**Looking through crystals of space group R3m for a target minimum direct gap**

To find, among 8 crystals of space group R3m, the one with a minimum direct gap of 1.66 eV, within 0.01 eV, I calculated the candidates one by one using PBE+U in Quantum ESPRESSO 7.5. For the structures, I took the ones previously relaxed with PBEsol. The mean atomic mass, which did not need calculating, is given for each candidate in the table below.

\begin{tabular}{lr}
\hline
candidate & mean atomic mass (u) \\
\hline
ScZnAlO4 & 28.76 \\
Zn3AlInO6 & 39.45 \\
LiCoSeO & 40.21 \\
InGaZnO4 & 44.85 \\
CuSbSeO & 70.07 \\
LiSbSeO & 55.92 \\
NaSbSeO & 59.93 \\
ScZn3InO6 & 41.08 \\
\hline
\end{tabular}

In earlier results for crystals of space group R3m, the ones with a higher mean atomic mass mostly have a smaller minimum direct gap, so I picked candidates with that in mind. My first choice was Zn3AlInO6, and its minimum direct gap turned out to be 1.84 eV. To bring the value down, the next candidate needed a higher mean atomic mass, so I took ScZn3InO6 (41.08 u), which gave 1.81 eV. This was too high, which called for a higher mean atomic mass. I chose InGaZnO4 at 44.85 u, and the result was 1.66 eV. That makes this crystal the one being looked for, and the search stops here.